At which thickness of a film with (110) faces does the ionisation energy of GaAlSb2 (I-42d) reach 4.873 eV, within 0.006 eV? r2SCAN calculations in the unnamed plane-wave code are used to find out. Only 4.3, 8.7, 13 and 17.4 Å can be used as settings for the runs.

The first run, at 4.3 Å, gives 5.210 eV. Too high a value from the first run, made at the outermost setting, leaves one side to search. Running 8.7 Å next yields 4.934 eV.

The last step went the right way but not far enough. Going further, to 17.4 Å, gives 4.872 eV. With the result this close to 4.873 eV, within the tolerance, no further runs are needed. The search took three runs.